**Screening crystals of four elements for a chosen effective electron mass**

The task is to find which of 16 crystals of four elements has an effective electron mass of 0.68 mₑ, within 0.04 mₑ. The effective electron mass is calculated for one candidate at a time, with PBEsol in Quantum ESPRESSO 7.5. The band gap of each candidate is known from earlier calculations. The table lists these values.

| candidate | band gap (eV) |
|---|---|
| Nb4Fe4SbAs3 (P-43m) | 0.5 |
| La2ScInO6 (R3) | 4.1 |
| Na6LiAuS4 (C2/m) | 2.4 |
| NaLiB2H8 (Amm2) | 6.3 |
| Mg6As2PBr3 (R32) | 0.6 |
| CaMgAsBr (Pmm2) | 1.0 |
| AlGa2Sb2P (I-4m2) | 0.5 |
| InCuSi2O6 (C2/c) | 1.3 |
| NaNb2HO6 (R3) | 2.9 |
| CsNa2CuTe2 (P4mm) | 0.5 |
| Na4TeSeO6 (P3) | 3.5 |
| AlGa2P2N (Imm2) | 0.4 |
| NbInGe2O8 (I-4m2) | 3.2 |
| V4Co4SiGe3 (P-43m) | 0.6 |
| Ga2InCu3O6 (C2/m) | 0.7 |
| ScAlCu2O4 (C2/m) | 2.0 |

For crystals of four elements, earlier results link band gap and effective electron mass. A higher value of one mostly comes with a higher value of the other. The choice of candidates follows this.

AlGa2Sb2P is calculated first. It gives 0.18 mₑ. Too low a value calls for a larger band gap. The next candidate is Na6LiAuS4, at 2.4 eV. The result is 0.42 mₑ. A linear estimate gives about 4.5 eV for the band gap. Among the remaining crystals, La2ScInO6 at 4.1 eV is nearest. It gives 0.65 mₑ. This is within the tolerance. This crystal is the one sought.